### Finding the pressure that gives Sr2CrFeSe6 (Fm-3m) the density we want

Here is how I looked for the pressure that brings the density of Sr2CrFeSe6 (Fm-3m) to 5.5 g/cm³, within 0.1 g/cm³. All runs used MACE-MPA-0 in MACE. For the setting itself, the options are limited to 0, 2, 4 and 8 GPa.

The run at 0 GPa came first, with 5.2 g/cm³. With the current value too low, and given that pressure raises the density, the sensible next step was 2 GPa. It produced 5.5 g/cm³. This lands close enough to the target of 5.5 g/cm³, and the search ended after two runs.